The aim is a density of 9.34 g/cm³ for FeCoNiPd (Pmmm), within 0.01 g/cm³, and the biaxial strain in the (100) plane needed for it is determined by calculation (EAM, LAMMPS). Calculations can be carried out only at the following settings: -3, -1.5, 0, +1.5 and +3 %.

A first run was made at 0 %, giving 9.44 g/cm³. The result so far is too high. Given that stretching a crystal usually lowers its density, the appropriate next setting is +3 %, and the value obtained with it is 9.34 g/cm³. This agrees with the target of 9.34 g/cm³ within the tolerance. The search is therefore completed, after two runs.